Picking from films that contain nickel by net spin moment per atom

Among 12 films that contain nickel I want to find one with a net spin moment per atom of 0.9 μB, within 0.1 μB. The net spin moment per atom is computed with vdW-DF2 in SIESTA for one candidate after another. These values rest on structures that had already been relaxed, using PBEsol rather than the present method.

Earlier calculations give me the density of states near the Fermi level for each candidate, as follows.

| candidate | crystal structure | film | DOS within 0.2 eV of the Fermi level (states/eV per atom) |
|---|---|---|---|
| Co2Ni3(0001) | – | 10 Å, Co at the surface | 1.4 |
| Fe2CoNi(110) | Pmmm | 8.1 Å | 1.0 |
| NiPd(10-10) | R-3m | 4.6 Å | 1.5 |
| Co4Ni(100) | C2/m | 3.5 Å | 1.3 |
| Ni3Cu2(0001) | – | 10 Å, Cu at the surface | 1.2 |
| MnNi(110) | CsCl type | 6.1 Å | 0.7 |
| CoNiPd(11-20) | P3m1 | 7.8 Å | 1.1 |
| Co3Ni2Ru(11-20) | P3m1 | 7.6 Å | 1.4 |
| MnFe2NiPt2(110) | P4/mmm | 7.6 Å | 0.9 |
| Co2Ni(0001) | CdI2 type | 12.0 Å | 1.2 |
| Ni3Au2(0001) | – | 10 Å, Au at the surface | 1.2 |
| Fe3Ni2(0001) | R-3m | 8.1 Å | 1.2 |

Among films that contain nickel, a higher density of states near the Fermi level has mostly gone with a smaller net spin moment per atom in earlier results, so I let that steer the search.

Starting with Ni3Au2(0001), I get 0.3 μB.

The result is too low. The next candidate should have a lower density of states near the Fermi level, so I take Fe2CoNi(110), with 1.0 states/eV per atom, and obtain 1.9 μB.

A linear estimate from the last two runs gives a density of states near the Fermi level of about 1.1 states/eV per atom. The closest candidate still available is CoNiPd(11-20), at 1.1 states/eV per atom, and it comes out at 0.9 μB.

The result lies within the tolerance of the target, which makes this the crystal I wanted.